Target: a maximum zone-centre phonon frequency without LO shift of 342.3 cm⁻¹ for ZnS (P6_3mc), within 0.6 cm⁻¹, to be reached by adjusting the biaxial strain in the (0001) plane. Runs use PET-OMat-S+D3(BJ) in UPET 0.3.1. Runs are possible only at -1.6, -0.8, 0, +0.8 and +1.6 %.

A first calculation at +1.6 % yields 338.5 cm⁻¹. Result too low at the extreme setting used first. Only one side is left to try, starting with 0 %: 344.5 cm⁻¹. Drawing a straight line through the last two results puts the target near +0.59 %. Next run at +0.8 %, the nearest available, gives 342.5 cm⁻¹. Close enough to 342.3 cm⁻¹, and the search stops here.